At which strain along [001] under uniaxial stress does Mg2Si (antifluorite) reach a Poisson's ratio of 0.191, within 0.001? PBEsol calculations in Quantum ESPRESSO 7.5 answer this. The search is restricted to the settings -1.5, 0, +1.5 and +3 %.

At 0 %: 0.174.

The value falls short of the target. A second run at +1.5 %, to find the direction, gives 0.169.

Wrong direction, so the next run goes to the other side, at −1.5 %: 0.191.

The target of 0.191 is met within the tolerance, and the search stops here.